It is to be determined which of 12 crystals that contain lanthanum reaches an elastic constant C12 of 125 GPa, with a tolerance of 3 GPa. The calculations are run one candidate at a time in SevenNet, with SevenNet-0+D3(BJ).

From earlier calculations, the following values of formation energy are available for the candidates:

```json
[
  {"candidate": "LaYAlGaO6", "structure": "R3", "formation energy (eV/atom)": -3.1126},
  {"candidate": "LaY2ScO6", "structure": "R3", "formation energy (eV/atom)": -3.5784},
  {"candidate": "LaYAl2O6", "structure": "P-3m1", "formation energy (eV/atom)": -3.2542},
  {"candidate": "La2YAlO6", "structure": "R-3", "formation energy (eV/atom)": -3.4528},
  {"candidate": "KLaZr2O6", "structure": "P4/mmm", "formation energy (eV/atom)": -3.2426},
  {"candidate": "La2LuAlO6", "structure": "R-3", "formation energy (eV/atom)": -3.5311},
  {"candidate": "LaBiI2O2", "structure": "P4mm", "formation energy (eV/atom)": -2.1183},
  {"candidate": "LaTaSi2O8", "structure": "I-4m2", "formation energy (eV/atom)": -2.9317},
  {"candidate": "LaNdO3", "structure": "P3m1", "formation energy (eV/atom)": -3.5059},
  {"candidate": "LaLuY2O6", "structure": "P3m1", "formation energy (eV/atom)": -3.6049},
  {"candidate": "LaLuO3", "structure": "P3m1", "formation energy (eV/atom)": -3.6008},
  {"candidate": "KLaSn2O6", "structure": "P4/mmm", "formation energy (eV/atom)": -2.2605}
]
```

The candidates were chosen with the help of a trend seen in earlier results for crystals that contain lanthanum: where the formation energy is higher, the elastic constant C12 is mostly lower.

1. For LaBiI2O2, the first candidate, an elastic constant C12 of 31 GPa is calculated.
2. Since the value is too low, a lower formation energy is looked for. KLaZr2O6 (-3.2426 eV/atom) is chosen and gives 76 GPa.
3. The value lies below the target, and a candidate with a lower formation energy is taken: LaLuY2O6 (-3.6049 eV/atom), which gives 147 GPa.
4. Following a straight line through the last two results, a formation energy of about -3.4926 eV/atom should fit. LaNdO3, with -3.5059 eV/atom, is the nearest remaining and gives 125 GPa.

With this, the sought crystal is found, and no further candidates were calculated.